Among 10 crystals that contain zinc, a mean nearest-neighbour distance of 2.56 Å (tolerance 0.02 Å) is sought. Each candidate is calculated in turn with MACE-MPA-0 using MACE. Each candidate's mean atomic mass is available in advance, as listed here.

```
candidate              mean atomic mass (u)
ZnNiS4 (P2_1/c)                       42.05
Zn2SeS (P6_3mc)                       60.45
Mg2Zn3CdO6 (R3)                       37.76
ZnAlAu (half-Heusler)                 96.44
ZnCu3S4 (P3m1)                        48.03
Mg2ZnCuO4 (P4mm)                      30.19
TiZnCu2Te4 (Aem2)                     93.84
Mg5ZnSe6 (P4/mmm)                     55.06
Mn2ZnIn8Cu (P422)                     96.45
ZnNi2Pt3 (C2/m)                      128.00
```

In earlier results for crystals that contain zinc, the mean nearest-neighbour distance is mostly larger when the mean atomic mass is higher. This is used to choose the next candidate.

The first candidate is Mg5ZnSe6, with a calculated mean nearest-neighbour distance of 2.73 Å.

Since the value is above the target, a candidate with a lower mean atomic mass follows: Mg2ZnCuO4, at 30.19 u. Result: 2.12 Å.

Joining the last two results by a straight line, the target corresponds to a mean atomic mass near 48.13 u. Next is ZnCu3S4, at 48.03 u, giving 2.29 Å.

After three runs, no match was found. The results so far and the rule that guided the search place the wanted mean atomic mass between 48.03 u and 55.06 u, and no untried candidate falls in that range. The closest result was that of Mg5ZnSe6, at 2.73 Å.